The search covers 15 crystals of the Cu3Au type, with a target density of 5.793 g/cm³ and a tolerance of 0.500 g/cm³. The density of one candidate at a time is calculated with r2SCAN in VASP.

The candidates and their known mean atomic mass are as follows.

\begin{tabular}{lr}
\hline
candidate & mean atomic mass (u) \\
\hline
Sn3Se & 108.8 \\
La3Tl & 155.3 \\
RbIn3 & 107.5 \\
Sc3Al & 40.5 \\
InSb3 & 120.0 \\
Si3Te & 53.0 \\
Tl3O & 157.3 \\
SiS3 & 31.1 \\
Cs3Hg & 149.8 \\
Te3Se & 115.4 \\
W3Se & 157.6 \\
Hf3Au & 183.1 \\
Si3Ge & 39.2 \\
AlCo3 & 50.9 \\
BiTe3 & 147.9 \\
\hline
\end{tabular}

The choice of candidates follows a trend seen in earlier results for crystals of the Cu3Au type, where a higher mean atomic mass mostly goes with a higher density.

The search starts with Tl3O, which gives 11.203 g/cm³. Too high. Moving to a lower mean atomic mass, the next candidate is RbIn3 (107.5 u), with a result of 5.505 g/cm³. The result agrees with the target of 5.793 g/cm³ within the tolerance. The search ends with this crystal.